This search sought the biaxial strain in its plane giving GaHgSeS (single layer) a film height of 5.607 Å, within 0.006 Å. All runs used PBE with GPAW 26.7.0. Runs were possible only at -1, 0, +1 and +2 %.

Run 1 was made at 0 % and gave 5.645 Å. The value was above the target. With a single run the direction was unknown, so a second run followed at +2 %, giving 5.571 Å. A straight line through the last two runs reached the target at about +1.0 %. The nearest available setting, +1 %, gave 5.608 Å. As this lay within the tolerance, the search stopped here, having used three runs.